# Locating a given density among crystals of space group P4mm

The question considered is which of 12 crystals of space group P4mm reaches a density of 5.4 g/cm³, with a tolerance of 0.2 g/cm³. The density is computed candidate by candidate, with PBEsol in VASP. The mean atomic mass of each candidate is already known and is listed below.

| candidate | mean atomic mass (u) |
|---|---|
| Al3CoNiRu | 50 |
| Ti2SiPbO6 | 43 |
| CuRuMo2 | 89 |
| NaHf2BiO6 | 68 |
| Co3Ag3Sb2 | 93 |
| MnCoNi9Pt | 70 |
| ZrTaCu2 | 100 |
| NbRu2Mo | 98 |
| CoNiPd2Si4 | 55 |
| CaSc2Si2 | 37 |
| NbAlCoIr | 93 |
| CaLi2ZrAs4 | 56 |

The search draws on a tendency seen in earlier results for crystals of space group P4mm, where those with a higher mean atomic mass mostly also have a higher density. Calculated first, NaHf2BiO6 has a density of 8.2 g/cm³. To bring the result down, a crystal with a lower mean atomic mass is chosen, namely Ti2SiPbO6 at 43 u, and it yields 5.4 g/cm³. This value lies within the tolerance, which identifies the crystal sought. The search stops after two runs.